The degree of spin polarisation near the Fermi level is to be calculated, candidate by candidate, for 13 crystals that contain oxygen until one matches 56.2 % within 3.0 %. All runs use r2SCAN+rVV10 in VASP. Prior relaxation of the structures used rev-vdW-DF2. The table lists each candidate with its known mean atomic mass.

| candidate | structure | mean atomic mass (u) |
|---|---|---|
| Cr2TeI2O | Pmm2 | 83.6 |
| Ni2SBr2O | Pmm2 | 54.2 |
| NiO | P4/nmm | 37.3 |
| CdFeO2 | P4/mmm | 50.1 |
| CoIrSb2O6 | P4mm | 59.1 |
| Fe2SeSO | P-6m2 | 47.7 |
| Cr2TeBr2O | Pmm2 | 67.9 |
| Co2SeI2O | Pmm2 | 77.8 |
| CuGe2SnO5 | P3m1 | 45.3 |
| CoRuSb2O6 | P4mm | 50.0 |
| Cr2SeI2O | Pmm2 | 75.5 |
| TaRuPb2O6 | Pmm2 | 79.2 |
| FeCuO4 | Amm2 | 30.6 |

Guided by earlier results for crystals that contain oxygen, in which the degree of spin polarisation near the Fermi level is mostly higher where the mean atomic mass is higher, the search proceeds accordingly. Starting with Cr2TeBr2O, we obtain a degree of spin polarisation near the Fermi level of 90.4 %. To lower the result, the search moves to a lower mean atomic mass with CdFeO2 (50.1 u), which gives 62.9 %. A linear estimate from the last two results places the target near a mean atomic mass of 45.8 u. The closest remaining candidate, CuGe2SnO5 at 45.3 u, yields 36.0 %. From a straight line through the latest two points, the target corresponds to a mean atomic mass of about 48.9 u. We calculate CoRuSb2O6 (50.0 u), the closest match, and obtain 60.8 %. Linear estimation gives a mean atomic mass of about 49.1 u for the target. Among the candidates left, Fe2SeSO lies nearest at 47.7 u, and its result is 44.6 %. Outcome of the search: no match. The guiding rule and the data so far call for a mean atomic mass between 47.7 u and 50.0 u. No untried candidate lies in this window. Across five runs, the closest value, 60.8 %, was obtained for CoRuSb2O6.